Question: at which pressure does the volume per atom of CaRh2 (cubic Laves) reach 17.68 Å³, within 0.06 Å³? Answered by calculations with PET-OMat-S in UPET 0.3.1. The calculations can be done at 0, 2.5, 5, 7.5 and 10 GPa and at no other settings.

Initial setting 0 GPa. Result: 18.01 Å³. Current value: too high. Since pressure lowers the volume per atom, the next setting is 5 GPa. Result: 17.35 Å³.

From a linear estimate through the last two points, the target lies at about 2.5 GPa. The nearest setting available is 2.5 GPa, which gives 17.66 Å³. That meets the target 17.68 Å³ within tolerance. Search stopped after three runs.